Among 14 crystals of space group P6_3mc, one is sought whose density lies within 0.200 g/cm³ of 5.575 g/cm³. Each candidate is calculated in turn with AM05 in SIESTA.

The mean atomic mass of each candidate is already known and is listed below.

| candidate | mean atomic mass (u) |
|---|---|
| LuAuGe | 148.2 |
| CdS | 72.2 |
| MgCd2Te3 | 105.3 |
| KHgAs | 104.9 |
| KMgAs | 46.1 |
| WSiC2 | 59.0 |
| KSnAs | 77.6 |
| ZnCdTe2 | 108.2 |
| KZnAs | 59.8 |
| TiSiC2 | 25.0 |
| MgCd2Se3 | 81.0 |
| Ga3PN2 | 44.7 |
| HgZnTe2 | 130.3 |
| ZnTe | 96.5 |

Earlier work on crystals of space group P6_3mc shows that a higher mean atomic mass is mostly found together with a higher density, and this is used to direct the search.

The first candidate is MgCd2Se3, and its density comes out at 4.735 g/cm³.

Too low. Moving to a higher mean atomic mass, the search takes ZnTe, whose mean atomic mass is 96.5 u, and obtains 5.693 g/cm³.

This crystal is therefore the one sought, and no further candidates are examined.